### Which of the films with (100) faces has the wanted ionisation energy

Which of 13 films with (100) faces has an ionisation energy of 4.9 eV, within 0.1 eV? We calculate the ionisation energy with PBE in CP2K 2026.2, one candidate at a time.

For each candidate, the band gap is already known from earlier calculations:

| candidate | crystal structure | film | band gap (eV) |
|---|---|---|---|
| Ag3BrCl2(100) | Immm | 8.0 Å | 1.16 |
| NbAlO4(100) | C2/m | 5.8 Å | 3.56 |
| KLaTi2O6(100) | I-42m | 5.5 Å | 2.97 |
| Si2Ge2SbN3O2(100) | – | 10 Å, Sb at the surface | 1.03 |
| Al2GaP2N(100) | I-4m2 | 5.5 Å | 0.21 |
| ZnGeN2(100) | Pna2_1 | 5.5 Å | 1.47 |
| HfO2(100) | I4_1/amd | 4.0 Å | 4.31 |
| MgSiO3(100) | C2/m | 6.3 Å | 4.84 |
| ZrSe2(100) | Pca2_1 | 10.0 Å | 0.84 |
| LaTaSi2O8(100) | I-4m2 | 6.9 Å | 3.04 |
| TaInS2O2(100) | Cmmm | 6.8 Å | 0.75 |
| NaZnSb(100) | P4/nmm | 8.9 Å | 0.18 |
| Lu2Si3N4O3(100) | P-42_1m | 3.8 Å | 2.51 |

To choose among the candidates, the search uses what earlier results show for films with (100) faces, namely that a larger band gap mostly comes with a higher ionisation energy.

Starting with NbAlO4(100), we find an ionisation energy of 7.6 eV.

A smaller band gap should bring the value down, so we try TaInS2O2(100) (0.75 eV) and find 7.4 eV.

Too high, so we pick a crystal with a smaller band gap, namely NaZnSb(100) at 0.18 eV. It yields 3.5 eV.

From a straight line through the last two results, the target corresponds to a band gap of about 0.38 eV. Of the crystals left, Al2GaP2N(100) (0.21 eV) fits best and returns 4.9 eV.

So the search ends here, with the crystal it looks for.